Goal: find the biaxial strain in the (001) plane at which the minimum optical phonon frequency of ZrNbN2 (P4/mmm) reaches 134.4 cm⁻¹, within 2.0 cm⁻¹. Calculations with PBE in the unnamed plane-wave code. The grid of settings is fixed at 0, +1.2, +2.4 and +3.6 %, so every run has to use one of these.

The first calculation, at 0 %, returns 151.4 cm⁻¹.

Run one sat at the edge of the available settings and came out too high. With one side left to search, +1.2 % is next. Result: 144.8 cm⁻¹.

A straight line through the last two runs reaches the target near +3.1 %. Nearest available setting +3.6 % gives 118.8 cm⁻¹.

Drawing a line through the last two results gives about +2.2 %. At +2.4 % the result is 133.6 cm⁻¹.

This result is close enough to 134.4 cm⁻¹, and the search ends.